For CdNi2Pb (P-6m2), we searched for the share of Cd replaced by Hg that brings the density to 11.221 g/cm³, allowing a deviation of 0.100 g/cm³, using PBE as implemented in SIESTA. Runs are available at 0, 33.3, 66.7 and 100 % and at no other settings.

At 0 %, the starting point, the result is 9.909 g/cm³. Because the first run was already at a limit of the range and came out too low, the remaining choices all fall on one side. 33.3 % was next in line and produced 10.563 g/cm³. The linear estimate based on the last two runs is about 67 %. Running at 66.7 %, the nearest setting on offer, gives 11.220 g/cm³. That result lies within the tolerance, and no further runs were needed. The search took three runs in total.